# A search through films that contain palladium for a given surface energy

Which of 12 films that contain palladium has a surface energy of 1.30 J/m², within 0.04 J/m²? We calculate the surface energy for one candidate at a time. Each run uses EAM in LAMMPS 22 Jul 2025.

Previous calculations provide the mean nearest-neighbour distance for all candidates. They are listed in the following table.

| candidate | crystal structure | film | mean nearest-neighbour distance (Å) |
|---|---|---|---|
| Pd2Pt3(100) | C2/m | 12.0 Å | 2.708 |
| FePd3(111) | Cu3Au type | 6.7 Å | 2.666 |
| PdPt4(100) | C2/m | 12.0 Å | 2.670 |
| FeCo2Pd2(001) | C2/m | 10.4 Å | 2.511 |
| PdPt2(110) | I4/mmm | 5.9 Å | 2.680 |
| NiAu2Pd(110) | P4/mmm | 8.3 Å | 2.641 |
| Ni4Pd(100) | C2/m | 3.6 Å | 2.455 |
| Ag3Pd(111) | Cu3Au type | 4.7 Å | 2.732 |
| Ag2Pd(100) | C2/m | 4.6 Å | 2.714 |
| Au3Pd2(100) | C2/m | 4.0 Å | 2.696 |
| Pd2Pt(0001) | P-3m1 | 6.7 Å | 2.735 |
| Pd3Pt2(001) | Immm | 13.9 Å | 2.694 |

For films that contain palladium, earlier results link two properties. A larger mean nearest-neighbour distance mostly comes with a lower surface energy. We pick candidates with this in mind.

We start with FeCo2Pd2(001). The result is 1.92 J/m². This is too high. So we pick a crystal with a larger mean nearest-neighbour distance: NiAu2Pd(110), with 2.641 Å. It gives 1.32 J/m². The value agrees with 1.30 J/m² within the tolerance. So this crystal is the one we wanted.